Which of 13 films that contain indium has a surface energy of 0.47 J/m², within 0.01 J/m²? Candidates were calculated one at a time using PBEsol in the unnamed code.

Previously calculated mean nearest-neighbour distances of the candidates are listed below.

```
candidate           crystal structure    film  mean nearest-neighbour distance (Å)
GaIn2AsP2(010)                     Cc  18.5 Å                                2.432
EuIn2Bi2(10-10)                 P-3m1   4.6 Å                                3.049
AlInCu2O4(10-10)                P-3m1   8.0 Å                                1.876
Al3InAs4(010)                      Cm  10.2 Å                                2.459
Al2InAsP2(11-20)                 P3m1   4.0 Å                                2.354
InAlN2(11-20)                    R-3m   6.2 Å                                1.971
GaInAg2Se4(100)                   I-4   6.0 Å                                2.419
InSb(001)                        Pa-3  11.9 Å                                2.792
GaInP2(11-20)                    P3m1   4.0 Å                                2.340
AlGa2In3As3P3(010)                 Cm   6.1 Å                                2.429
GaIn2Sb2As(010)                  Imm2  13.3 Å                                2.620
GaInS2(100)                    Pmn2_1   9.4 Å                                2.331
Ga2InAs3(100)                    Imm2   4.1 Å                                2.434
```

Previous results for films that contain indium had shown that a larger mean nearest-neighbour distance was mostly accompanied by a lower surface energy, and the next pick was based on this.

The first candidate was GaInS2(100), with a surface energy of 0.62 J/m².

Too high. The next candidate, Ga2InAs3(100), had a larger mean nearest-neighbour distance (2.434 Å) and gave 0.51 J/m².

Drawing a straight line through the last two points gave a mean nearest-neighbour distance of about 2.471 Å. Al3InAs4(010), with 2.459 Å, was nearest among those left and yielded 0.64 J/m².

Al3InAs4(010) did not follow the rule of thumb: its result moved away from the target. The mean nearest-neighbour distance alone was therefore not decisive, and further candidates were calculated. To bring the value down, a larger mean nearest-neighbour distance was needed. GaIn2Sb2As(010), at 2.620 Å, was calculated and returned 0.47 J/m².

This crystal fulfilled the target, 0.47 J/m², and the search ended after four runs.